# Searching films that contain silicon for a chosen ionisation energy

We look for a crystal among 12 films that contain silicon whose ionisation energy is 8.11 eV, within 0.10 eV. The ionisation energy is calculated with PBE, using Quantum ESPRESSO, for one candidate after the other.

The band gap of each candidate is known from earlier calculations and is listed below.

| candidate | crystal structure | film | band gap (eV) |
|---|---|---|---|
| SiGe(0001) | R-3m | 12.9 Å, H-capped | 0.990 |
| TaSi2BiO8(100) | I-4m2 | 3.4 Å | 1.750 |
| MgSiN2(010) | Pna2_1 | 13.0 Å | 2.972 |
| Si2GeC(100) | Pmn2_1 | 3.4 Å | 0.805 |
| TiSiC2(11-20) | P3m1 | 8.0 Å | 0.781 |
| Si4SeO7(010) | – | 9 Å, Se at the surface | 0.692 |
| Si5Sn(11-20) | P3m1 | 4.0 Å, H-capped | 2.059 |
| Si2Ge3Sn(100) | Pmn2_1 | 4.1 Å, H-capped | 1.894 |
| TiPtSi(110) | half-Heusler | 10.4 Å | 0.145 |
| SiCO4(010) | Cc | 7.8 Å | 5.643 |
| SiO2(110) | I-4 | 18.8 Å | 3.815 |
| Si2Ge(001) | C2/m | 19.2 Å, H-capped | 0.763 |

For films that contain silicon, a larger band gap has mostly gone together with a higher ionisation energy in earlier results, and this helps us decide which candidate to try.

We begin with Si4SeO7(010). Its ionisation energy comes out as 5.70 eV. The value lies below the target. We therefore choose a crystal with a larger band gap, namely MgSiN2(010) (2.972 eV), which gives 5.48 eV. With MgSiN2(010), the value moved away from the target. The rule of thumb does not hold here, which means the band gap is not all that counts. We continue. Since the result is below the target, we look for a larger band gap. SiCO4(010), at 5.643 eV, gives 8.50 eV. Since the result is above the target, we look for a smaller band gap. SiO2(110), at 3.815 eV, gives 8.08 eV. The search ends here, as this crystal matches what we were looking for.